Which of 10 crystals of the Cu3Au type has a minimum optical phonon frequency of 66.3 cm⁻¹, within 6.0 cm⁻¹? To answer this, the minimum optical phonon frequency is calculated for one candidate at a time with PBE in VASP 6.6.1.

Known from earlier calculations, the volume per atom of the candidates is as follows.

```
candidate,volume per atom (Å³)
ZnAl3,16.2
ZrIr3,15.7
LuGa3,18.8
LaBi3,31.7
MnNi3,11.3
NiCu3,11.6
Pd3Sn,16.5
ZrZn3,16.9
La3Pb,33.0
Fe3Si,11.4
```

For crystals of the Cu3Au type, earlier results indicate that the minimum optical phonon frequency is mostly lower where the volume per atom is larger. This trend guides the choice.

For the first candidate, Fe3Si, the minimum optical phonon frequency comes out as 208.0 cm⁻¹. This is too high, so a crystal with a larger volume per atom comes next: La3Pb, whose volume per atom is 33.0 Å³. It gives 69.4 cm⁻¹. La3Pb meets the target with 69.4 cm⁻¹, after two runs.